### Finding the share of Sb replaced by P at which GaAlSb2 (Cm) reached a chosen density

The aim of this part was to find the share of Sb replaced by P at which the density of GaAlSb2 (Cm) reached 4.733 g/cm³, within 0.080 g/cm³. To answer this, calculations were run with SevenNet-0 in SevenNet. Calculations could be done only for the settings 0, 25, 50, 75 and 100 %, and no values between or beyond these were available.

The first run, at 100 %, gave 3.156 g/cm³. With the first result too low at the outermost setting, only one direction was left to search. I then ran 50 %, and it gave 4.174 g/cm³. A linear estimate based on the last two runs gave about 23 %. The run at the nearest available setting, 25 %, gave 4.455 g/cm³. A straight line through the last two runs reached the target at about 0 %. The nearest available setting was 0 %, which gave 4.679 g/cm³. This met the target of 4.733 g/cm³ within the tolerance, so the search was complete.